This search looks among 10 crystals that contain platinum for a Fermi velocity of 9.418 ×10⁵ m/s, within 0.200 ×10⁵ m/s, calculating one candidate at a time with PBEsol in Quantum ESPRESSO.

From earlier calculations, the volume per atom is known for every candidate:

\begin{tabular}{lrr}
\hline
candidate & structure & volume per atom (Å³) \\
\hline
CuPtSn2 & P-3m1 & 19.153 \\
LiPt2Sn & Heusler & 15.357 \\
NiAgPt2 & R-3m & 14.336 \\
Cu2PtRh & R3m & 12.997 \\
PtH & rock salt & 8.879 \\
NiPtRu2 & Pmmm & 13.080 \\
PdPt3 & Fm-3m & 15.001 \\
AlCoNiPt & Pmmm & 12.214 \\
PtPb & NiAs type & 21.805 \\
CoNiPt2 & R3m & 13.041 \\
\hline
\end{tabular}

Among crystals that contain platinum, a larger volume per atom has mostly gone with a higher Fermi velocity in earlier results. The search uses this as a guide.

For the first candidate, LiPt2Sn, the result is 7.865 ×10⁵ m/s.

Since the result is too low, CuPtSn2 is chosen for its larger volume per atom (19.153 Å³). It gives 9.475 ×10⁵ m/s.

The target of 9.418 ×10⁵ m/s is met by CuPtSn2, with 9.475 ×10⁵ m/s, after two runs.